### Si2Sn (Cm): the strain along [100] under uniaxial stress needed for a wanted mean nearest-neighbour distance

I search for the strain along [100] under uniaxial stress that brings the mean nearest-neighbour distance of Si2Sn (Cm) to 2.443 Å ± 0.001 Å, calculating with PBEsol in the unnamed plane-wave code. Available settings: 0, +1.2, +2.4 and +3.6 %. Calculations at other settings are not possible.

Starting at 0 %, I get 2.431 Å. My current result is too low, and stretching a crystal usually moves its atoms apart. I therefore chose +2.4 % and obtained 2.443 Å. That is within the tolerance, so the search ends here.